# Selecting among crystals of space group P4/mmm by their density

Among 11 crystals of space group P4/mmm, we look for one with a density of 5.8 g/cm³, within 0.3 g/cm³, calculating the density with MACE-MPA-0 in MACE for one candidate at a time. The mean atomic mass is already known for every candidate and is listed below.

| candidate | mean atomic mass (u) |
|---|---|
| SrFe2SnO6 | 41.4 |
| LaSnPb2 | 168.0 |
| TaVC2 | 64.0 |
| Al2CuRu | 54.6 |
| YSc2AlO6 | 30.2 |
| Hf2TiPb3O9 | 78.0 |
| La3TiAl2O9 | 44.2 |
| CsNaNb2O6 | 43.8 |
| Sc2PBr3 | 60.1 |
| TaCrC2 | 64.2 |
| Cs2YAuI6 | 131.3 |

Earlier results for crystals of space group P4/mmm show that those with a higher mean atomic mass mostly have a higher density, and we use this to guide the choice among them. First in line is TaCrC2. Its density is 10.7 g/cm³. The result exceeds the target, which points to a lower mean atomic mass. We therefore take YSc2AlO6 (30.2 u) and obtain 3.8 g/cm³. A straight line through the last two results puts the target at a mean atomic mass of about 40.1 u. Of the candidates left, SrFe2SnO6 comes nearest, with 41.4 u, and it gives 5.7 g/cm³. This meets the target of 5.8 g/cm³ within the tolerance, so the search ends with this crystal.